At which biaxial strain in the (001) plane does the minimum direct gap of AlInAs2 (P-4m2) reach 0.738 eV, within 0.005 eV? We answer this with revPBE calculations in FLEUR MaX-R8.1. All structures had first been relaxed with a separate method, PBEsol. Only the settings -2.4, -1.2, 0, +1.2 and +2.4 % are available for runs.

We start at +1.2 % and get 0.774 eV.

This is above the target, but one point does not give a direction. A second run at +2.4 % gives 0.737 eV. This is within the tolerance, so the search stops here.